Matching a desired mean nearest-neighbour distance across crystals of space group Pm

We sought which of 8 crystals of space group Pm has a mean nearest-neighbour distance of 2.536 Å, within 0.020 Å, calculating the mean nearest-neighbour distance one candidate at a time with vdW-DF-C09 in SIESTA. For every candidate, the mean atomic mass was available beforehand and is given below.

| candidate | mean atomic mass (u) |
|---|---|
| AlB5Sb6 | 67.63 |
| WAsI | 128.55 |
| GaIn3SbN3 | 72.25 |
| Bi4SeS3Cl4 | 96.07 |
| InAg7AuPb | 127.41 |
| GaIn3SbP3 | 78.61 |
| Ga4Tl4Se7S | 105.08 |
| GaIn3SbAs3 | 95.09 |

The choice among the candidates is guided by earlier results for crystals of space group Pm, in which a higher mean atomic mass mostly came with a larger mean nearest-neighbour distance.

For the first candidate, WAsI, the calculation gives 2.667 Å. The value lies above the target, and the next candidate, Ga4Tl4Se7S, has a lower mean atomic mass of 105.08 u. It yields 2.546 Å. This matches the target of 2.536 Å within the tolerance, so this crystal is the one in question.